Which of 12 crystals of three elements has a formation energy of -3.00 eV/atom, within 0.10 eV/atom? The candidates were calculated one at a time with SevenNet-0 in SevenNet 0.13.0 to answer this.

The candidates are listed below together with their mean atomic mass, known in advance.

```
candidate,structure,mean atomic mass (u)
Sn2SeS,R-3m,87.11
Si3Sn6Pb,Cm,100.37
Zr2TeN,P4/mmm,81.01
Zn3CdO4,Imm2,46.57
InAgS2,I-42d,71.70
Ga4AsP3,R-3m,55.84
ScPO4,I4_1/amd,23.32
Si3Sn2C5,P3m1,38.17
SnSiO4,P2_1,35.13
HfW3N4,Cmmm,98.25
ZrTi2O6,C2,31.44
Mg7HgTe8,Pm,86.97
```

Among crystals of three elements, a higher mean atomic mass has mostly gone along with a higher formation energy in earlier results, which served as a guide in this search. For Ga4AsP3, the first candidate, the calculated formation energy is -0.14 eV/atom. To bring the value down, the search moves to a lower mean atomic mass and takes ScPO4 (23.32 u), which gives -2.94 eV/atom. This crystal meets the target within the tolerance and ends the search.